Search for a wanted transverse speed of sound among crystals of three elements

Out of 13 crystals of three elements, one with a transverse speed of sound of 1.86 km/s is wanted, within 0.10 km/s. The transverse speed of sound of each candidate is calculated separately, with PET-OMAD-S in UPET 0.3.1.

For each candidate, the mean nearest-neighbour distance has been calculated before. These values are collected in the table below.

```
candidate  structure  mean nearest-neighbour distance (Å)
CdPbSe2       P4/mmm                               2.9422
Zn3TeS2        I-4m2                               2.3913
Ni3IrSi8       Pm-3m                               2.3518
Si7Ge8Sn       P-4m2                               2.4163
KNaTe         P4/nmm                               3.2428
Nb6IrSn         Pm-3                               2.6208
Sc5In2N7        C2/m                               2.2294
WMoC2          P-3m1                               2.1931
Sc2AlNi3       P-3m1                               2.5804
TiMoC          I-4m2                               2.0394
ZrTi4N5         R-3m                               2.1233
CaPb3S4        Pm-3m                               2.9248
Sc3GaN4         Cmmm                               2.1829
```

Among crystals of three elements, a larger mean nearest-neighbour distance has mostly gone together with a lower transverse speed of sound in earlier results, and the search uses this to choose the next candidate.

The search begins with Nb6IrSn. Its transverse speed of sound is 2.62 km/s. That is too high. A candidate with a larger mean nearest-neighbour distance is needed, so CdPbSe2 (2.9422 Å) comes next and gives 1.80 km/s. This is the crystal the search was looking for.